# A target density of states near the Fermi level among films that contain molybdenum

This section seeks, among 11 films that contain molybdenum, one whose density of states near the Fermi level is 0.811 states/eV per atom within 0.030 states/eV per atom. Each candidate is calculated in turn with PBE in GPAW. The table below lists the mean nearest-neighbour distance of each candidate, taken from earlier calculations.

| candidate | crystal structure | film | mean nearest-neighbour distance (Å) |
|---|---|---|---|
| WMoC2(100) | Imm2 | 5.8 Å | 2.095 |
| Fe2MoB4(001) | Immm | 18.9 Å | 1.948 |
| MoGe2(010) | Pnma | 7.0 Å | 2.575 |
| NbMo(010) | Cmmm | 13.8 Å | 2.746 |
| MoC(10-10) | NiAs type | 5.0 Å | 2.104 |
| Nb2W2Mo(100) | C2/m | 13.2 Å | 2.661 |
| WMoSi4(110) | P4/mmm | 4.6 Å | 2.538 |
| TiMoSi2(100) | – | 8 Å, Ti at the surface | 2.449 |
| Nb2W5Mo3(100) | – | 8 Å, Nb at the surface | 2.676 |
| MoB2(11-20) | R-3m | 4.5 Å | 1.889 |
| MoSiGe(010) | Cmmm | 4.0 Å | 2.558 |

As earlier results for films that contain molybdenum show, those with a larger mean nearest-neighbour distance tend to have a higher density of states near the Fermi level, which serves as a guide in choosing candidates. Starting with MoGe2(010), the calculation gives 0.468 states/eV per atom. Since the value is too low, a crystal with a larger mean nearest-neighbour distance is chosen next. This is NbMo(010), with 2.746 Å, and it gives 0.806 states/eV per atom. The tolerance is satisfied, which identifies this crystal as the one the search was looking for.